### Setting the mean nearest-neighbour distance of ZnSnAs2 (I-42d) by varying the biaxial strain in the (001) plane

Sought: the biaxial strain in the (001) plane that brings the mean nearest-neighbour distance of ZnSnAs2 (I-42d) to 2.4949 Å, within 0.0008 Å. Each run uses PBEsol in the unnamed code. The choice is limited to -1, -0.5, 0, +0.5 and +1 %, since calculations are possible at these settings and at no others.

First, 0 %: the run gives 2.4925 Å. It is known that stretching a crystal usually moves its atoms apart. Because the current value is too low, the next run used +1 % and obtained 2.5011 Å. By a straight line through the last two runs, the target lies at about +0.28 %. Taking the nearest setting, +0.5 %, the result is 2.4967 Å. The search ends without a match. The target of 2.4949 Å lies between the results for 0 % and +0.5 %, which are adjacent settings, yet both miss the tolerance. Of the two, +0.5 % comes closest with 2.4967 Å. Linear interpolation puts the target near +0.29 %.